Worked exercise: screening crystals of space group P3m1 for a given effective electron mass

The exercise asked which of 13 crystals of space group P3m1 had an effective electron mass of 0.299 mₑ, within 0.040 mₑ. The effective electron mass was calculated with PBEsol in Quantum ESPRESSO 7.5, one candidate at a time. Before the search, we gathered the minimum direct gap of each candidate from earlier calculations:

| candidate | minimum direct gap (eV) |
|---|---|
| ZrSi5C6 | 0.699 |
| MgZn4Cd3O8 | 0.325 |
| Zn3HgTe4 | 0.367 |
| ScGaInN3 | 1.790 |
| TiZnN2 | 1.381 |
| LaScO3 | 3.776 |
| ScAlIn4N6 | 0.671 |
| Zn2Cd2Te2SeS | 0.588 |
| Mg2Zn4Te3Se3 | 0.627 |
| ScAlAsN | 1.613 |
| YAgS2 | 2.059 |
| Ga2BP3 | 0.871 |
| CaMgZnO3 | 1.831 |

Earlier data on crystals of space group P3m1 showed a larger minimum direct gap mostly paired with a larger effective electron mass. The next candidate was chosen with this in mind. Starting with TiZnN2, we found an effective electron mass of 1.473 mₑ. The last value exceeded the target, so MgZn4Cd3O8, with its smaller minimum direct gap of 0.325 eV, was calculated next, giving 0.089 mₑ. The linear estimate from the last two runs was a minimum direct gap of about 0.485 eV. Among the crystals left, Zn2Cd2Te2SeS, at 0.588 eV, was nearest, and its calculation gave 0.088 mₑ. Against expectation, Zn2Cd2Te2SeS took the result further from the target. This showed that more than minimum direct gap was involved, and the search continued. Since the value was below the target, the search moved to a larger minimum direct gap with Ga2BP3, at 0.871 eV, which gave 0.365 mₑ. Treating the last two results as lying on a straight line suggested a minimum direct gap of about 0.804 eV, so ZrSi5C6, with 0.699 eV, was calculated next, yielding 0.305 mₑ. With the value inside the tolerance around the target of 0.299 mₑ, this crystal was the answer, found after five runs.